Candidates: 8 point defects in crystals that contain selenium. Target change in volume per atom 1.43 % ± 0.10 %. One calculation per candidate, HSE06, the unnamed code.

Candidates with their distance to the site's neighbours, as calculated before:

\begin{tabular}{lrrr}
\hline
candidate & crystal structure & defect & mean distance to neighbours (Å) \\
\hline
Ga2TeSe2 & I4\_1md & Sn-doped, cell of 40 atoms & 2.784 \\
InHgPSe & R3m & 14.3\% Ga & 2.422 \\
Cu3AsSe4 & I-42m & Bi-doped, cell of 32 atoms & 2.637 \\
Cu2ZnSnSe4 & I-4 & Li-doped, cell of 40 atoms & 2.509 \\
ZnCuAgSnSe4 & I-4 & Ge-doped, cell of 32 atoms & 2.406 \\
Cd3Hg2SeS4 & I-4m2 & Sb-doped, cell of 30 atoms & 2.641 \\
ZnCu2SiSe4 & Pmn2\_1 & 12.5\% Cd & 2.641 \\
Cu3BiSe4 & I-42m & Sn-doped, cell of 32 atoms & 2.564 \\
\hline
\end{tabular}

The choice of candidates relies on earlier results for point defects in crystals that contain selenium, in which a larger distance to the site's neighbours has mostly come with a larger change in volume per atom.

First candidate: Li-doped Cu2ZnSnSe4. Change in volume per atom: -1.48 %. Below target, so larger distance to the site's neighbours next: Sn-doped Ga2TeSe2, distance to the site's neighbours 2.784 Å, gives 1.46 %. This is the crystal sought. Search closed.